We look for the biaxial strain in the (110) plane that gives CdTe (zinc blende) a mean nearest-neighbour distance of 2.795 Å, to within 0.001 Å. Each run is a PBEsol calculation in GPAW. Only a limited set of settings is available. It consists of -1, -0.5, 0, +0.5 and +1 %.

First try: 0 %. This gives 2.802 Å. We know that stretching a crystal usually moves its atoms apart. The current value is too high. This points to -1 % as the next setting. The result is 2.789 Å. Draw a straight line through the last two results. It hits the target at about -0.54 %. We run the nearest setting, -0.5 %, and get 2.795 Å. It meets the tolerance. In total the search took three runs.